### Finding the biaxial strain in the (001) plane that gives YNbO4 (P2/c) a set volume per atom

At which biaxial strain in the (001) plane does the volume per atom of YNbO4 (P2/c) come to 12.036 Å³, within 0.020 Å³? We find out with PBEsol in Quantum ESPRESSO. We can run the calculation only at 0, +0.8, +1.6 and +2.4 %.

We start at +1.6 %. The result is 12.272 Å³. Here stretching a crystal usually gives it more volume. Our result is too high, so 0 % is the sensible next step. It yields 12.027 Å³. The result is within the tolerance, so no further run is needed.